Finding the biaxial strain in the (001) plane at which FeNi (Cm) reaches a chosen in-plane stress

The aim here is to find the biaxial strain in the (001) plane at which the in-plane stress of FeNi (Cm) reaches −2.7 GPa, within 0.5 GPa. This is done with calculations using PBE in VASP. Only a fixed set of settings is available for the runs, namely -2, -1, +1 and +2 %.

The value at +2 %, the first setting tried, is 4.3 GPa. Because more stretching needs more tensile stress, and the value at this point is too high, it makes sense to move to +1 %. This run gave 2.3 GPa. This moved in the right direction, but not by enough. A run further on, at −1 %, gives −2.6 GPa. With this value inside the tolerance, the search is finished.